### Tuning the mean nearest-neighbour distance of SiGeO4 (Cmmm) by strain along [100] under uniaxial stress

We searched for the strain along [100] under uniaxial stress that brought the mean nearest-neighbour distance of SiGeO4 (Cmmm) to 1.831 Å, to within 0.001 Å, using PBEsol calculations in GPAW 26.7.0. Only a fixed set of settings was available for the simulations: 0, +1, +2 and +3 %.

Starting at 0 %, the calculation returned 1.815 Å. The value so far was too low. Since stretching a crystal usually moves its atoms apart, the next run used +2 %, which gave 1.826 Å. According to a linear estimate from the last two points, the target lay at about +2.9 %. The run at +3 %, the nearest setting, gave 1.831 Å. This matched 1.831 Å closely enough, and the search was complete.